The volume per atom of GaInBSb3 (Cm) should reach 27.854 Å³ within 0.020 Å³. The strain along [010] under uniaxial stress is varied to find the point. Method: PBE, program: VASP 6.6.1. The available settings are -1, 0, +1 and +2 %. No others can be run.

At +1 %, the first calculation gives 27.688 Å³. Stretching a crystal usually gives it more volume. The value so far is too low. So +2 % is tried next. It gives 27.852 Å³. This lies within the tolerance. The search ends.